**Pressure needed for a given lattice parameter c in KYMgN2 (P-4m2)**

We search for the pressure that brings the lattice parameter c of KYMgN2 (P-4m2) to 6.04 Å. The tolerance is 0.02 Å. All runs use TPSS in VASP. Runs are possible only at 0, 1, 2, 3 and 4 GPa.

A run at 0 GPa comes first. It gives 6.39 Å. The current value is too high. The next setting follows from physics, because pressure usually shortens the lattice parameters. We choose 1 GPa. It yields 6.28 Å. Drawing a straight line through the last two results gives about 3.2 GPa. The nearest setting we can use is 3 GPa. There the value is 6.11 Å. A straight line through the last two runs reaches the target at about 3.8 GPa. The nearest available setting is 4 GPa. It gives 6.04 Å. This falls within the tolerance of the target value, 6.04 Å. The search ends after four runs.

The table gives each run in the sequence in which it was done.

```
pressure (GPa)  c (Å)
0                6.39
1                6.28
3                6.11
4                6.04
```